Which of 10 crystals of space group P3m1 reaches a refractive index of 2.12, within 0.03? To answer this, I computed the refractive index of one candidate at a time with r2SCAN in the unnamed plane-wave code.

From earlier calculations, I compiled the band gap of all candidates, as listed below.

| candidate | band gap (eV) |
|---|---|
| MgS | 4.14 |
| AgGaS2 | 1.23 |
| Rb2KTa2NbO9 | 2.80 |
| ZrZnN2 | 2.48 |
| Mg2TeS | 2.15 |
| Al3As2P | 1.74 |
| CdS | 1.56 |
| Mg8Se3S5 | 3.38 |
| La2HSeSF | 2.32 |
| AlAgS2 | 2.32 |

For crystals of space group P3m1, previous results indicate that the refractive index is mostly lower when the band gap is larger. This guided my selection.

1. The first candidate was CdS, for which I obtained a refractive index of 2.34.
2. This is too high, so I turned to a crystal with a larger band gap: Mg2TeS, whose band gap is 2.15 eV. It gave 2.12.

This matches the target of 2.12 within the tolerance, so the search ended here after two runs.